### Screening crystals that contain oxygen for a chosen value of the band gap

Among 12 crystals that contain oxygen, we look for one with a band gap of 7.442 eV, within 0.100 eV. Each candidate is calculated in turn, using HSE06 in VASP 6.6.1. The mean atomic mass is already known for every candidate and is listed below.

```
candidate	mean atomic mass (u)
Sn2Bi2O7 (Fd-3m)	70
Na2InH4BrO4 (P4/nmm)	26
Cd4SiSnO8 (P2/m)	52
LiTaO2 (P6_3/mmc)	55
BaSnO3 (R-3)	61
BaSrGe2O6 (Fm-3m)	47
BiFeO3 (R3c)	63
Ba2ZrO4 (I4/mmm)	61
Sc2CuAgO4 (P2/m)	41
Ba2RuBiO6 (Fm-3m)	68
SiO2 (P4_12_12)	20
Mg4SeO3 (Pm-3m)	28
```

Earlier results for crystals that contain oxygen show that those with a higher mean atomic mass mostly have a smaller band gap. This guides the choice of the next candidate.

We start with BaSrGe2O6, whose band gap comes out as 1.532 eV.

The result lies below the target. We therefore move to SiO2, with a lower mean atomic mass of 20 u, and obtain 7.422 eV.

The search is therefore over: this crystal meets the requirement.